I have 8 point defects in crystals that contain platinum to choose from and want one with a defect formation energy of 1.123 eV, within 0.040 eV. The defect formation energy is calculated with LDA in the unnamed plane-wave code, candidate by candidate. The table shows the maximum shift of a host atom of the candidates, taken from earlier calculations.

```
candidate   crystal structure                                                                   defect  max. shift of a host atom (Å)
Cu4Pt                    R-3m                     Cu vacancy (next to 9 Cu and 3 Pt), cell of 34 atoms                          0.032
HgPt2Se3                P-3m1                               Pt vacancy (6-fold site), cell of 35 atoms                          0.132
MnCoNi3Pt3              P-4m2                                         C interstitial, cell of 33 atoms                          0.132
Nb2PtIrMo4                 Pm                        Mo-on-Nb antisite (site 2 of 2), cell of 32 atoms                          0.070
PdPtSiGe                   Pm                     Si vacancy (next to 2 Pd and 4 Pt), cell of 31 atoms                          0.157
Fe3CoNiPt                P3m1  Co-on-Fe antisite (next to 3 Co, 6 Fe, 3 Ni and 2 Pt), cell of 36 atoms                          0.015
BaPtP                   P2_13                                             Ba vacancy, cell of 23 atoms                          0.167
Pt2SiGe                Pmc2_1               Pt vacancy (next to 4 Ge, 4 Pt and 2 Si), cell of 31 atoms                          0.264
```

Earlier results on point defects in crystals that contain platinum link a larger maximum shift of a host atom to a higher defect formation energy in most cases, and I rely on that when picking candidates. For the Mo-on-Nb antisite in Nb2PtIrMo4, the first crystal I calculate, the result is 0.443 eV. The result lies below the target. Next I take the Pt vacancy in HgPt2Se3, with a larger maximum shift of a host atom of 0.132 Å, and obtain 1.141 eV. The search ends with the Pt vacancy in HgPt2Se3, whose value of 1.141 eV meets the target of 1.123 eV.